This section determines the pressure at which CsPbI2Br (P4/mmm) has a volume per atom of 42.3 Å³, within 0.3 Å³, using PBEsol in VASP. For this search, the permitted settings are 0, 1, 2 and 4 GPa and no others.

At 0 GPa, the first run gives 46.1 Å³. So far the value is too high. Since pressure lowers the volume per atom, the next setting lies on the side that corrects this, and 2 GPa gives 42.2 Å³.

With this, the search is complete after two runs. An interpolation between the runs places exactly 42.3 Å³ at about 1.95 GPa.